We search for the biaxial strain in the plane normal to [001] that brings the pressure of W2C (P-3m1) to 3.7 GPa. The tolerance is 0.2 GPa. All runs use r2SCAN+rVV10 in the unnamed code. Runs are possible only at -1.35, -1.16, -0.34, +2.11 and +3.75 %.

At −0.34 %, the first run yields 1.0 GPa. So far the result is too low. Since stretching a crystal lowers the pressure in it, the next run uses −1.16 %. The result is 3.2 GPa. Drawing a straight line through the last two results gives about −1.35 %. The nearest setting we can use is −1.35 %. There the value is 3.7 GPa. This result meets the target. The search stops after three runs.